The task is to find the biaxial strain in the plane normal to [111] for which the pressure of LiF (rock salt) equals -1.04 GPa, allowing 0.20 GPa. Runs are done with PBEsol in the unnamed plane-wave code. Only -2.5, -1.25, -0.83, -0.42, +0.42, +0.83, +1.25 and +2.08 % can be run, and nothing else is available.

Began at -2.5 % and got 3.22 GPa. As the value is too high and stretching a crystal lowers the pressure in it, the search moves to -1.25 %. This gives 1.52 GPa. Still short of the target after the last step, so further in the same direction, to -0.42 %. Result: 0.49 GPa. From a linear estimate the target lies at about +0.81 %. The run at +0.83 %, as near as is available, gives -0.93 GPa. Inside the tolerance, so search finished. Total: four runs.